We searched for the biaxial strain in the (110) plane that brought the mean nearest-neighbour distance of Sr2GaSbO6 (Fm-3m) to 2.108 Å, to within 0.001 Å, using PET-MAD-S 1.6+D3(BJ) calculations in UPET. Only a fixed set of settings was available for the simulations: -1, 0, +1 and +2 %.

The search began at 0 %, which gave 2.124 Å. With the current value too high, the search drew on a basic fact: stretching a crystal usually moves its atoms apart. Following it, the next run was made at -1 % and gave 2.108 Å. That was close enough to 2.108 Å, and the search ended after two runs.